## Searching crystals of space group Pmn2_1 that contain arsenic for a wanted band gap

Goal: a band gap of 1.2 eV, within 0.1 eV, among 14 crystals of space group Pmn2_1 that contain arsenic. The band gap comes from r2SCAN calculations in GPAW 26.7.0, one candidate at a time.

The following table gives the known mean atomic mass for every candidate.

| candidate | mean atomic mass (u) |
|---|---|
| Ga2In4Sb3As3 | 99.1 |
| In3AsP2 | 80.2 |
| In2AsP | 83.9 |
| Cu3AsS4 | 49.2 |
| Al2AsP | 40.0 |
| AlInAs2 | 72.9 |
| Ga2SbAs | 84.0 |
| Ga2AsP | 61.3 |
| GaAlAs2 | 61.6 |
| AlInAsP | 61.9 |
| AlInSbAs | 84.6 |
| GaInAs2 | 83.6 |
| Al3AsP2 | 36.3 |
| In2AsN | 79.6 |

For crystals of space group Pmn2_1 that contain arsenic, earlier results suggest that a higher mean atomic mass mostly goes with a smaller band gap, and the choice of candidates follows this. The first candidate is Ga2AsP, and its band gap comes out as 1.5 eV. Since the value is too high, a higher mean atomic mass is needed. AlInAs2 has 72.9 u and gives 1.1 eV. With this, the crystal that meets the target of 1.2 eV is found, and the search ends.